# Identification of a crystal with a prescribed density among crystals that contain chlorine

The task is to identify which of 16 crystals that contain chlorine has a density of 4.81 g/cm³ within 0.10 g/cm³. Candidates are calculated one after another with PET-OMat-S+D3(BJ), using UPET 0.3.1.

The candidates are listed below together with their mean atomic masses, which are known in advance.

| candidate | structure | mean atomic mass (u) |
|---|---|---|
| Cs2ScTlCl6 | Fm-3m | 73 |
| Ti3SnN4Cl4 | Cmm2 | 38 |
| Al2Cu2Bi2S3Cl8 | P6_3/m | 58 |
| InAgCl4 | R-3m | 61 |
| TaGaCl8 | P2 | 53 |
| MgCl2 | CdI2 type | 32 |
| Cs2RbBiCl6 | Fm-3m | 77 |
| Cu5AgCl6 | P3m1 | 53 |
| Bi4Se3SCl4 | Pm | 104 |
| MgCl2 | Pmma | 32 |
| As2H2C9S2Cl2 | P-1 | 23 |
| NbSbCl8 | Cmmm | 50 |
| ScTaCl8 | P2 | 51 |
| InCuCl4 | R-3m | 53 |
| Cd3Br4Cl2 | P-1 | 81 |
| AlCl3 | R-3 | 33 |

Earlier results for crystals that contain chlorine show that those with a higher mean atomic mass mostly have a higher density. This was used to guide the choice of candidates. A first calculation is performed for MgCl2 (CdI2 type) and yields a density of 2.40 g/cm³. As the value falls short of the target, a candidate with a higher mean atomic mass is chosen, namely Cd3Br4Cl2 (81 u), which yields 4.79 g/cm³. This is within the tolerance of the target, 4.81 g/cm³, and this crystal is therefore identified as the one sought. The search ended after two runs.